We are looking for a crystal among 14 crystals that contain zinc whose mean nearest-neighbour distance is 1.8321 Å to within 0.0300 Å. The mean nearest-neighbour distance is calculated for one candidate after another, using PBEsol in GPAW.

For each candidate we already know the mean atomic mass, as the following table shows.

```
candidate,structure,mean atomic mass (u)
ZnSnO3,R3c,46
MgZnSi2O6,R3,24
MgZnCd2Se4,Cm,79
Zn5HgTe6,Cm,108
TaZn2BAs4,I-4,78
K4ZnAsP,R3m,47
Zn2HgSe2S,I-4m2,87
LiZnAg2,Heusler,72
ZnCuTe2,P3m1,96
ZnCdSn2As4,I-4,89
MgZn2S3,P3m1,42
Zn2Ru4GeSn,P4/mmm,91
MgZnO2,P-6m2,30
ZnGaCu,Pmmm,66
```

A useful guide here comes from earlier results for crystals that contain zinc. In these, a higher mean atomic mass is mostly found together with a larger mean nearest-neighbour distance, and we chose candidates accordingly.

1. We start with ZnCuTe2. Its mean nearest-neighbour distance is 2.5463 Å.
2. This is too high, so we next take a crystal with a lower mean atomic mass: MgZnO2, whose mean atomic mass is 30 u. It gives 2.0071 Å.
3. The result is above the target. Following the rule of thumb, we turn to a lower mean atomic mass and try MgZnSi2O6 (24 u), which gives 1.8236 Å.

With this result the crystal meets the requirement, and the search stops.